For MgZnSn2O6 (R3), which pressure brings the lattice parameter c to 13.890 Å, within 0.020 Å? Each trial is a PBEsol calculation in SIESTA. The available settings are 0, 2, 4, 6 and 8 GPa. There are no runs at any other setting.

The first calculation, at 0 GPa, yields 14.099 Å. Current value: too high. The physics says that pressure usually shortens the lattice parameters, so the next setting is 2 GPa, and it yields 14.008 Å. A straight line through the last two runs reaches the target at about 4.6 GPa. The nearest available setting is 4 GPa, which gives 13.922 Å. Same direction, one step further: 6 GPa, with 13.842 Å. Between 4 GPa and 6 GPa there is no further setting, and the target of 13.890 Å lies between their results. Neither is close enough. The nearest is 4 GPa with 13.922 Å, and a straight line through the two results crosses 13.890 Å at about 4.8 GPa.